The question is which of 11 crystals of three elements reaches an effective electron mass of 0.185 mₑ, with a tolerance of 0.010 mₑ. PBE+D3 calculations in SIESTA 5.4.2 test one candidate at a time. Before these calculations, all structures had been relaxed with PBEsol.

The table lists the band gap for each candidate, taken from earlier calculations.

| candidate | structure | band gap (eV) |
|---|---|---|
| MgHg4S5 | I-4m2 | 0.30 |
| Ga4InN5 | R-3m | 0.48 |
| ZnIn2Se4 | Aem2 | 1.03 |
| CdSnO3 | R32 | 0.49 |
| ZnSnO3 | R32 | 1.24 |
| GaAlSb2 | P3m1 | 0.43 |
| AlGa3O6 | R3 | 3.30 |
| Mg3Al2O6 | R3m | 3.63 |
| AlGa3O6 | Cm | 2.64 |
| Mg3CdTe4 | P-43m | 2.05 |
| Al3InO6 | R3 | 3.74 |

The choice rests on earlier results for crystals of three elements, in which a larger band gap mostly comes with a larger effective electron mass.

First up is AlGa3O6 (Cm), with a result of 0.274 mₑ. That lies above the target. Choosing a smaller band gap leads to ZnSnO3, at 1.24 eV, which gives 0.190 mₑ. Its result matches the target of 0.185 mₑ within the tolerance, and the search stops after two runs.